# Search over share of Th replaced by Y for a wanted formation energy of ThP2 (Pnma)

Calculations with PET-OMat-S in UPET 0.3.1 were used to find the share of Th replaced by Y at which ThP2 (Pnma) has a formation energy of -1.060 eV/atom, within 0.007 eV/atom. Calculations are restricted to the settings 0, 25, 50, 75 and 100 %, and no others can be run.

The search was started at 0 %, where -1.113 eV/atom was obtained. Since the first run already used an extreme setting and its value came out too low, the search could only continue in one direction. The next run was made at 25 %, which gave -1.061 eV/atom. The tolerance is met by this value, so the search was concluded.